# Finding a crystal with a chosen density of states near the Fermi level among crystals that contain nickel

I searched 12 crystals that contain nickel for a density of states near the Fermi level of 0.28 states/eV per atom, allowing 0.01 states/eV per atom either way, calculating one candidate at a time with r2SCAN in VASP 6.6.1.

Here are the candidates with their mean nearest-neighbour distance, as found in earlier calculations:

```
candidate    structure  mean nearest-neighbour distance (Å)
InNi2Sb           P2_1                                2.581
La3Ni2B2N3      I4/mmm                                2.038
Ni2SiGe         Pmc2_1                                2.292
CoNiMo2           P3m1                                2.541
AlNi              R-3m                                2.484
NiAg2             Immm                                2.706
Fe2CoNi3Pt2       Pmmm                                2.575
Ni3PtSi4            Pm                                2.301
NiSb         rock salt                                2.611
InNi2Ag3         P-6m2                                2.691
Ni2CuSn        Heusler                                2.562
Al3NiPtMo         Amm2                                2.600
```

Among crystals that contain nickel, the earlier calculations mostly pair a larger mean nearest-neighbour distance with a higher density of states near the Fermi level. I applied this rule only to crystals that contain nickel when choosing the next candidate.

The search began with InNi2Ag3, which gave a density of states near the Fermi level of 0.58 states/eV per atom. Since the result was too high, the next candidate needed a smaller mean nearest-neighbour distance. I chose Ni3PtSi4, with 2.301 Å, and got 0.27 states/eV per atom. With this result within the tolerance, the search is over after two runs, and this is the crystal I was after.